The aim was to find the pressure at which the mean nearest-neighbour distance of AlB7P8 (Pmm2) reached 1.8852 Å, within 0.0007 Å. This was answered with rev-vdW-DF2 calculations in Quantum ESPRESSO. Runs were possible only at the following settings: 0, 1, 2 and 4 GPa.

The search began at 0 GPa, which gave 1.8924 Å. The next setting, 2 GPa, was chosen on the side indicated by the fact that pressure usually brings the atoms closer together, as the value so far was too high. It gave 1.8849 Å. With this the target was reached within the tolerance. The search took two runs in total. Interpolated between the runs, exactly 1.8852 Å would have been reached at about 1.92 GPa.